Which of 14 crystals of space group C2/m has a maximum zone-centre phonon frequency without LO shift of 121 cm⁻¹, within 20 cm⁻¹? To answer this, candidates are calculated one after another with PET-OMAD-S in UPET 0.3.1.

Earlier calculations give the following values of mean nearest-neighbour distance for the candidates.

```json
[
  {"candidate": "Nb3Al8", "mean nearest-neighbour distance (Å)": 2.70},
  {"candidate": "WMo6", "mean nearest-neighbour distance (Å)": 2.71},
  {"candidate": "Zr5Nb2N7", "mean nearest-neighbour distance (Å)": 2.22},
  {"candidate": "Sc5InN6", "mean nearest-neighbour distance (Å)": 2.22},
  {"candidate": "YScAl2N4", "mean nearest-neighbour distance (Å)": 2.11},
  {"candidate": "Pb6Te5Se", "mean nearest-neighbour distance (Å)": 3.16},
  {"candidate": "Zr2Nb4C3", "mean nearest-neighbour distance (Å)": 2.19},
  {"candidate": "Hf3Ta2N5", "mean nearest-neighbour distance (Å)": 2.20},
  {"candidate": "ZrTa3C4", "mean nearest-neighbour distance (Å)": 2.22},
  {"candidate": "AlCuAg", "mean nearest-neighbour distance (Å)": 2.63},
  {"candidate": "Ti4V3N7", "mean nearest-neighbour distance (Å)": 2.04},
  {"candidate": "TaNb5C2N4", "mean nearest-neighbour distance (Å)": 2.17},
  {"candidate": "YSc6InN8", "mean nearest-neighbour distance (Å)": 2.23},
  {"candidate": "YScAlN3", "mean nearest-neighbour distance (Å)": 2.11}
]
```

For crystals of space group C2/m, earlier results show that a larger mean nearest-neighbour distance mostly goes with a lower maximum zone-centre phonon frequency without LO shift, and the choice of candidates followed this trend.

Starting with YSc6InN8, the calculated maximum zone-centre phonon frequency without LO shift is 636 cm⁻¹.

The result is above the target, so we choose a crystal with a larger mean nearest-neighbour distance, namely Pb6Te5Se (3.16 Å). It gives 116 cm⁻¹.

This crystal is therefore the one the search was looking for.